The aim was to find the biaxial strain in its plane that brings the film height of ZrS2 (single layer) to 2.946 Å, within 0.007 Å. The calculations used SevenNet-0+D3(BJ) in SevenNet. No setting other than -2, -1, 0, +1 and +2 % is accessible to the calculations.

We started at +2 % and obtained 2.880 Å.

The search began at an extreme setting. That run gave a value below the target. All remaining candidates therefore lie on one side. The next run, at 0 %, gives 2.949 Å.

This lies within the tolerance of the target value. No further runs are needed.